This section searches 10 films that contain magnesium for a band gap of 1.363 eV, with a tolerance of 0.100 eV. The calculations use PBEsol in VASP and proceed candidate by candidate.

The following table gives the mean nearest-neighbour distance of the candidates. The values come from earlier calculations.

```
candidate,crystal structure,film,mean nearest-neighbour distance (Å)
MgHg2Te2S(11-20),P3m1,8.9 Å,2.5948
SrMgTi2O6(0001),–,"9 Å, Sr at the surface",1.9386
Mg3Pd(111),Cu3Au type,12.0 Å,2.8375
Mg4TeSeS2(11-20),P3m1,6.3 Å,2.4531
BaMgSi(100),P4/nmm,9.2 Å,2.9011
Mg15Al2Cd3(111),–,"13 Å, Al at the surface",3.0655
MgZnHgTe3(100),Imm2,8.9 Å,2.6833
Mg5TeS4(100),I-4m2,4.1 Å,2.3982
Mg3Se2S(100),I-4m2,8.3 Å,2.4612
Mg2ZnCdO4(110),P4mm,4.4 Å,2.0983
```

Among films that contain magnesium, a larger mean nearest-neighbour distance has in earlier results mostly gone together with a smaller band gap. The search draws on this tendency.

1. Starting with Mg3Se2S(100), we obtain 2.833 eV.
2. Too high a result points to a crystal with a larger mean nearest-neighbour distance. The choice is BaMgSi(100), with 2.9011 Å. It yields 0.000 eV.
3. A linear estimate gives a mean nearest-neighbour distance of about 2.6895 Å for the target. Of the candidates left, MgZnHgTe3(100) lies closest, at 2.6833 Å. It gives 1.314 eV.

This lies within the tolerance. This crystal is the one that was sought.